My aim was to find the pressure for which the c-axis phonon-limited resistivity at 300 K of Lu (hcp) comes to 30.04 μΩ cm with an accuracy of 0.20 μΩ cm. I did this with r2SCAN in the unnamed code. Runs were possible only at 0, 2, 4 and 8 GPa, so I had to choose from these values.

For a starting point I chose 4 GPa. This gave 28.73 μΩ cm.

The first result was too low. To see which direction would bring it up, I also calculated at 2 GPa and got 29.98 μΩ cm. The result is within the tolerance, which ended the search after two runs.